The in-plane stress of ReMoTe2S2 (P3m1) is to be brought to 2.84 GPa, within 0.30 GPa, by choice of the biaxial strain in the (0001) plane. Runs at several settings are calculated with PBE+D3(BJ) in GPAW. Runs can be performed at the following settings only: -2, -1, +1 and +2 %.

The search is started at -2 %, where -3.74 GPa results. It is known that more stretching needs more tensile stress. With the current value too low, the search was therefore moved to -1 %, which gave -1.81 GPa.

About +1.4 % is obtained as a linear estimate from the last two runs. +1 % is the nearest setting available, and 1.58 GPa is found there. From a straight line through the last two results, the target is expected near +1.7 %. The run is made at +2 % and gives 3.00 GPa. The result lies close enough to the target, and no further runs are needed. In total, four runs were made.